### Adjustment of biaxial strain in the (100) plane for a prescribed volume per atom of ScBN2 (Cm)

At which biaxial strain in the (100) plane does the volume per atom of ScBN2 (Cm) reach 9.77 Å³, within 0.02 Å³? This is determined by calculations with PBEsol in the unnamed plane-wave code. No settings other than 0, +0.8, +1.6 and +2.4 % were considered in the calculations.

The first run, at 0 %, gives 9.44 Å³.
The next run used +0.8 %, which gave 9.55 Å³. This setting was chosen on the side indicated by physics, since stretching a crystal usually gives it more volume and the preceding value was too low.
By a linear estimate from the last two runs, the target lies at about +2.40 %. The run is made at the nearest available setting, +2.4 %, and gives 9.76 Å³.
The deviation from the target is within the tolerance. The search was therefore closed.